The target is a Poisson's ratio of 0.1257 for BP (zinc blende), within 0.0006, and the variable to adjust is the strain along [111] under uniaxial stress. Each run was a calculation with PBEsol in Quantum ESPRESSO 7.5. In practice, runs were possible at the following settings and no others: -0.75, 0, +0.75 and +1.5 %.

A first run was made at 0 %, and the result is 0.1341. As the value is too high and the right direction is not yet known, the next run was at +1.5 %. It gives 0.1259. The result is within the tolerance of the target, so the search finished after two runs.